The search asks which of 14 crystals of space group I4/m has a minimum direct gap of 2.05 eV, within 0.10 eV. The minimum direct gap is calculated with PBEsol in the unnamed plane-wave code, one candidate at a time.

The table below shows the formation energy of every candidate, as known from earlier calculations.

| candidate | formation energy (eV/atom) |
|---|---|
| TiO2 | -3.094 |
| Sc4AlN5 | -1.850 |
| Ba2HfPbO6 | -2.605 |
| Ba2SnPbO6 | -2.035 |
| ThIn4C4 | 0.720 |
| Ba4CaO5 | -2.636 |
| Sc4InN5 | -1.594 |
| ScTaPb2O6 | -2.425 |
| Sr2GaSbO6 | -2.307 |
| Sr2TaGaO6 | -2.861 |
| Sr2PtTeO6 | -1.726 |
| Ba4CdO5 | -2.242 |
| Ba4MgO5 | -2.462 |
| ZrO2 | -3.371 |

Since earlier results for crystals of space group I4/m show that those with a higher formation energy mostly have a smaller minimum direct gap, the formation energy served as a guide in choosing the next candidate.

The first candidate is TiO2, which gives 2.31 eV.

To bring the value down, the search turns to Sr2TaGaO6, which has a higher formation energy of -2.861 eV/atom. Its result is 4.16 eV.

The result for Sr2TaGaO6 moved away from the target, against the rule of thumb, which shows that the formation energy is not all that matters. The search continues from here. Being above the target, this calls for a higher formation energy. The next candidate is therefore Sc4InN5, whose formation energy of -1.594 eV/atom leads to 1.45 eV.

The last two results, joined by a straight line, point to a formation energy of about -1.875 eV/atom. Since Sc4AlN5 comes nearest among those left, with -1.850 eV/atom, it is calculated next and gives 1.07 eV.

Contrary to the rule of thumb, Sc4AlN5 took the value further from the target. The formation energy evidently does not decide the outcome by itself, and the search goes on. To bring the value up, the search turns to Ba4CaO5, which has a lower formation energy of -2.636 eV/atom. Its result is 2.04 eV.

With this the search ended, since this crystal meets the target of 2.05 eV, after five runs in total.